Which of the crystals of two elements meets a target Young's modulus

We look for the crystal among 9 crystals of two elements whose Young's modulus is 139.98 GPa, within 7.00 GPa, and calculate the Young's modulus of one candidate at a time with r2SCAN in the unnamed plane-wave code. The following table reports the mean nearest-neighbour distance of each candidate as known from earlier calculations.

| candidate | structure | mean nearest-neighbour distance (Å) |
|---|---|---|
| SnP | rock salt | 2.776 |
| LaBi | rock salt | 3.330 |
| La2O3 | P-4m2 | 2.415 |
| Ta2Ni | I4/mcm | 2.557 |
| WP2 | P-6m2 | 2.261 |
| AuPt | CsCl type | 2.773 |
| NiIr3 | P4/mmm | 2.611 |
| Nb5Se4 | I4/m | 2.641 |
| CdTe | rock salt | 3.040 |

The search draws on a trend among crystals of two elements: in earlier results, those with a larger mean nearest-neighbour distance mostly show a lower Young's modulus. We begin with Ta2Ni and obtain 259.85 GPa. The value lies above the target, and SnP, with a larger mean nearest-neighbour distance of 2.776 Å, comes next. The calculation yields 103.78 GPa. The linear estimate from the two latest results points to a mean nearest-neighbour distance near 2.725 Å. The closest remaining candidate is AuPt, at 2.773 Å, which yields 80.12 GPa. The result for AuPt runs against the rule of thumb and moves away from the target. Since the mean nearest-neighbour distance is not the whole story, the search carries on. Since the value is too low, the search moves to Nb5Se4, whose mean nearest-neighbour distance is smaller at 2.641 Å. Its result is 142.75 GPa. The search therefore ends with this crystal, after four runs.